This section identifies a crystal among 9 crystals of space group P4/nmm whose density equals 5.328 g/cm³ within 0.200 g/cm³. Each candidate is calculated in turn with PBE in GPAW. The table below lists the mean atomic mass, which we know in advance for all candidates.

| candidate | mean atomic mass (u) |
|---|---|
| BaZn2Ga2 | 81.5 |
| CaZn2Ga2 | 62.1 |
| CsLiBrCl | 63.8 |
| LaPt2SiGe | 126.0 |
| NaAgSe | 69.9 |
| LaGa2Pd2 | 98.2 |
| NbCu | 78.2 |
| CdPtC2 | 82.9 |
| CePt2Si2 | 117.3 |

In earlier results for crystals of space group P4/nmm, crystals with a higher mean atomic mass mostly show a higher density. The search relies on this trend.

1. For CePt2Si2, the first candidate, the calculation gives 10.880 g/cm³.
2. The result lies above the target, which points to NaAgSe with its lower mean atomic mass of 69.9 u. It yields 5.202 g/cm³.

This makes it the crystal sought, and the search stops here.